### Search of crystals that contain sulfur by minimum direct gap

Which of 15 crystals that contain sulfur has a minimum direct gap of 4.2 eV, within 0.2 eV? The minimum direct gap is calculated for one candidate at a time, with G0W0@PBE in VASP. The structures come from an earlier relaxation with r2SCAN.

For every candidate, the mean atomic mass is already available:

```
candidate,structure,mean atomic mass (u)
SnPbSeS,R3m,109.2
Zn2Hg2SeS3,P3m1,88.4
MgSnS3,Cm,47.8
NbCu3Se2S2,Cmm2,63.2
K2S,antifluorite,36.8
Cu2S,Pn-3m,53.1
GeSnSeS,R3m,75.6
CdS,rock salt,72.2
NaS,P-62m,27.5
Li2ScBiS4,C2/m,49.5
NaCSN,R3m,20.3
MgZn2Se2S,P3m1,57.5
Ge2TeS,Cm,76.2
AlGaS3,Cc,38.6
CaS,rock salt,36.1
```

We choose by mean atomic mass. For crystals that contain sulfur, a higher mean atomic mass has mostly gone with a smaller minimum direct gap.

NbCu3Se2S2 is calculated first. Its minimum direct gap is 2.7 eV.

This is too low, so we need a lower mean atomic mass. MgSnS3 has 47.8 u. Its result is 1.7 eV.

The rule of thumb did not hold for MgSnS3. Its result moved away from the target. The mean atomic mass is not all that counts. The search goes on. We need a higher result, so we take NaCSN, with a lower mean atomic mass of 20.3 u. The calculation gives 6.8 eV.

Linear estimate for the mean atomic mass: about 34.3 u. Nearest remaining candidate: CaS, with 36.1 u. Result: 5.1 eV.

Too high. Next is AlGaS3, whose mean atomic mass is higher (38.6 u). The result is 3.7 eV.

Below the target. The next candidate, K2S, has a lower mean atomic mass of 36.8 u. It gives 4.2 eV.

This crystal matches the target. The search ends.